The target is a band gap of 3.33 eV for Al2O3 (R3m), with a tolerance of 0.10 eV. The setting varied is the share of Al replaced by Ga. Each run uses PBEsol in Quantum ESPRESSO. Calculations are available only at 0, 25, 50, 75 and 100 %.

At 100 %, the first run gives 1.96 eV. The first run used an extreme setting. Its value was too low. Only settings on one side remain. The next run uses 75 %. It gives 2.29 eV.

The change was in the right direction but too small. So the search moves on to 50 %. The value there is 2.83 eV. A linear estimate from the last two runs puts the target near 27 %. The closest setting that can be used is 25 %. The run there gives 3.36 eV. This value is close enough to the target. The search is complete.